Looking through sheets that contain magnesium for a given ionisation energy

Here we search among 10 sheets that contain magnesium for one with an ionisation energy of 9.05 eV, within 0.10 eV. Each candidate is calculated in turn with HSE06@PBE in GPAW 26.7.0. We took the crystal structures as relaxed beforehand with PBE+D3(BJ). Earlier calculations provide the band gap of every candidate. We collect them in the following table.

```
candidate          form  band gap (eV)
MgZnCl4        2 layers            6.0
MgZnBr4        2 layers            4.7
MgZnI4         2 layers            2.9
Mg4H2O5    single layer            4.2
MgZnH4O4       2 layers            4.4
MgBr2          2 layers            5.9
Mg2SnBr6       2 layers            3.6
CaMgCl4        2 layers            6.8
MgH2O2         5 layers            5.0
MgPb3I8        2 layers            3.2
```

Previous results for sheets that contain magnesium point to a simple trend, in which those with a larger band gap mostly also have a higher ionisation energy. The choice of candidates follows this trend.

1. The first candidate is Mg2SnBr6, and its ionisation energy comes out as 6.78 eV.
2. The value is too low. MgBr2 has a larger band gap, namely 5.9 eV, so it comes next, giving 8.12 eV.
3. Since this falls short, the next candidate should have a larger band gap. We take CaMgCl4, with 6.8 eV, and get 9.08 eV.

The value agrees with the target within the tolerance, and the search is complete after three runs.